**Crystals of space group P3m1 that contain carbon screened by maximum zone-centre phonon frequency without LO shift**

Among 12 crystals of space group P3m1 that contain carbon, a crystal with a maximum zone-centre phonon frequency without LO shift of 559.82 cm⁻¹, within 10.00 cm⁻¹, was sought. Candidates were calculated one after another with SevenNet-l3i5 in SevenNet 0.13.0. Each candidate was listed with its mean atomic mass, which was known beforehand.

```json
[
  {"candidate": "HfMoC", "mean atomic mass (u)": 95.48},
  {"candidate": "Ti2NbAs2C", "mean atomic mass (u)": 58.42},
  {"candidate": "VSiSnC", "mean atomic mass (u)": 52.44},
  {"candidate": "TaSi2C3", "mean atomic mass (u)": 45.53},
  {"candidate": "TaNbSi3C5", "mean atomic mass (u)": 41.82},
  {"candidate": "Ge2Sn5C3", "mean atomic mass (u)": 77.48},
  {"candidate": "HfV2CN2", "mean atomic mass (u)": 53.40},
  {"candidate": "K2Pb2CS", "mean atomic mass (u)": 89.44},
  {"candidate": "Ti3Nb3Si2C4", "mean atomic mass (u)": 43.88},
  {"candidate": "Si7SnC8", "mean atomic mass (u)": 25.71},
  {"candidate": "TiV4CN4", "mean atomic mass (u)": 31.97},
  {"candidate": "Ti3Al2Mo3C4", "mean atomic mass (u)": 44.45}
]
```

For crystals of space group P3m1 that contain carbon, earlier results showed that the maximum zone-centre phonon frequency without LO shift was mostly lower where the mean atomic mass was higher. The search made use of this. TaSi2C3 was calculated first and gave 828.05 cm⁻¹. The value lay above the target. Ge2Sn5C3, with a higher mean atomic mass of 77.48 u, was calculated next and gave 557.56 cm⁻¹. With this result, the crystal that had been sought was found after two runs.